Target: a mean nearest-neighbour distance of 2.4836 Å for Ga5In3Se6S2 (P3m1), tolerance 0.0010 Å. Variable: biaxial strain in the (0001) plane. Calculations: r2SCAN+D3(BJ) in VASP 6.6.1. Runs are available only at the following settings: -1, 0, +1 and +2 %.

The first run, at 0 %, gives 2.4917 Å. Stretching a crystal usually moves its atoms apart. With the value too high, this points to -1 % as the next setting. Result: 2.4835 Å. The target of 2.4836 Å is met within tolerance, and the search stops here.